Here the biaxial strain in the (001) plane is varied until the calculated mean nearest-neighbour distance of MgCdS2 (P-4m2) lies within 0.0009 Å of 2.4677 Å. All runs use PET-OMAD-S in UPET. The available settings are 0, +1, +2 and +3 %, and runs at any other setting are not possible.

Starting at +1 %, the workflow obtains 2.4701 Å. It is known that stretching a crystal usually moves its atoms apart. With the value so far too high, the workflow continues on the side this indicates and calculates 0 %, which yields 2.4657 Å. Between 0 % and +1 %, two neighbouring settings, the result crosses the target of 2.4677 Å, although neither run lands within the tolerance. The workflow reports 0 % as the closest, with 2.4657 Å, and notes that interpolating linearly between the two results gives about +0.5 %.